### The basal-plane lattice thermal conductivity at 300 K of crystals that contain mercury: a search for a target value

Among 11 crystals that contain mercury, which one has a basal-plane lattice thermal conductivity at 300 K of 1.76 W/(m K), within 0.10 W/(m K)? To answer this, we calculate the basal-plane lattice thermal conductivity at 300 K with PET-OMAD-S in UPET, one candidate after another. Earlier calculations give the transverse speed of sound for every candidate. The following table lists them.

| candidate | transverse speed of sound (km/s) |
|---|---|
| Na2HgO2 (I4/mmm) | 2.163 |
| Cd3HgS4 (P-4m2) | 1.704 |
| Mg3HgS4 (P-4m2) | 2.152 |
| HgZnTe2 (P-4m2) | 1.541 |
| AlAgHg2Se4 (I-42m) | 1.542 |
| Cd2HgS3 (P3m1) | 1.647 |
| HgCdTe2 (P3m1) | 1.306 |
| K4HgP2 (R-3m) | 1.666 |
| Zn2HgTe2Se (I-4m2) | 1.746 |
| Zn3HgSe2S2 (P3m1) | 2.064 |
| HgZnTe2 (P3m1) | 1.507 |

Earlier results for crystals that contain mercury show a pattern. Those with a higher transverse speed of sound mostly have a higher basal-plane lattice thermal conductivity at 300 K. This guides the choice of candidates.

1. The first candidate is Zn3HgSe2S2. Its basal-plane lattice thermal conductivity at 300 K comes out as 2.98 W/(m K).
2. The result lies above the target. We therefore turn to a crystal with a lower transverse speed of sound: Zn2HgTe2Se, at 1.746 km/s. Its value is 1.72 W/(m K).

The search is complete after two runs. This is the crystal sought.